Question: which of the 16 crystals with the wurtzite structure has a lattice parameter a of 3.2077 Å, within 0.0600 Å? The lattice parameter a is calculated with PBE in GPAW 26.7.0, one candidate at a time. The mean atomic mass of each candidate is already known:

```
candidate,mean atomic mass (u)
HgS,116.3
CuSe,71.3
NiSe,68.8
CdSe,95.7
BP,20.9
MgSe,51.6
CuI,95.2
ZnS,48.7
ZnSe,72.2
WN,98.9
ZnO,40.7
InSb,118.3
CdS,72.2
ZnTe,96.5
CdTe,120.0
AlAs,51.0
```

Earlier results for crystals with the wurtzite structure show that those with a higher mean atomic mass mostly have a larger lattice parameter a. This guides the choice among the candidates. First candidate: CdSe, with a lattice parameter a of 4.3756 Å. Since the last result is too high, the next candidate has a lower mean atomic mass: BP, at 20.9 u, giving 3.2005 Å. This meets the target of 3.2077 Å, so the search ends with this crystal.